One at a time, 12 crystals of space group Imm2 are examined with PBE in VASP to find a crystal whose density comes to 3.13 g/cm³, within 0.20 g/cm³. As a guide, the following table gives the mean atomic mass of each crystal, already known.

\begin{tabular}{lr}
\hline
candidate & mean atomic mass (u) \\
\hline
ZrTi2GeO8 & 32 \\
Hg3TeSe2 & 148 \\
GaIn2Sb3 & 111 \\
CdHg4Se4S & 126 \\
GaIn2As2N & 77 \\
Hf2SiSnO8 & 53 \\
Cd2HgS3 & 87 \\
ScTa2GaO8 & 50 \\
B3PN2 & 15 \\
In2Ag2Au3Sn2 & 142 \\
ScAlGaN3 & 31 \\
VW3Si4Ge4 & 84 \\
\hline
\end{tabular}

In crystals of space group Imm2, as earlier calculations show, a higher mean atomic mass mostly coincides with a higher density. The search takes this tendency as its guide. The search starts with Hf2SiSnO8, which gives 7.65 g/cm³. The last result lies above the target, which points to a crystal with a lower mean atomic mass. B3PN2, at 15 u, produces 3.25 g/cm³. This crystal is therefore the one sought, and the search ends here.